We search 13 crystals of space group R-3m for a formation energy of -2.57 eV/atom within 0.10 eV/atom, calculating each candidate separately with PBE in Quantum ESPRESSO. Earlier calculations give the mean nearest-neighbour distance of each candidate, listed below.

<table>
<tr><th>candidate</th><th>mean nearest-neighbour distance (Å)</th></tr>
<tr><td>Mn3Fe5Pt2</td><td>2.48</td></tr>
<tr><td>Li2TaCo3O8</td><td>1.93</td></tr>
<tr><td>MgZn3Si4N8</td><td>2.00</td></tr>
<tr><td>Ti2O3</td><td>1.82</td></tr>
<tr><td>VMnN2</td><td>2.06</td></tr>
<tr><td>HfTa2Nb2C5</td><td>2.24</td></tr>
<tr><td>CoPd3Si8</td><td>2.41</td></tr>
<tr><td>Sc3Zn2GaO8</td><td>2.04</td></tr>
<tr><td>Cd2AsI</td><td>2.93</td></tr>
<tr><td>AlCd</td><td>2.99</td></tr>
<tr><td>GaIn3Cd2O8</td><td>2.12</td></tr>
<tr><td>VW</td><td>2.65</td></tr>
<tr><td>CoCu3</td><td>2.53</td></tr>
</table>

For crystals of space group R-3m, earlier results link a larger mean nearest-neighbour distance to a higher formation energy in most cases, and the choice of the next candidate follows this trend. The first candidate is GaIn3Cd2O8, with a formation energy of -1.48 eV/atom. Too high, so we choose Ti2O3, whose mean nearest-neighbour distance is smaller at 1.82 Å. Its result is -2.54 eV/atom. This crystal meets the target, and the search ends.